### Share of Sn replaced by Pt and the effective hole mass of SnS2 (CdI2 type)

Using GPAW with TASK, runs for SnS2 (CdI2 type) at different values of share of Sn replaced by Pt are made until the effective hole mass comes within 0.020 mₑ of 1.006 mₑ. The geometries used here come from an earlier relaxation with r2SCAN+D3(BJ). Only 25, 50, 75 and 100 % are available as settings for the runs.

The search starts at 25 %, which gives 0.743 mₑ. Since the opening run already used the extreme setting and fell short, the search can only move one way from here. Running 75 % next: 1.017 mₑ.

Close enough to 1.006 mₑ. Done after two runs. An exact 1.006 mₑ would lie at roughly 73.0 %, by interpolation between the runs.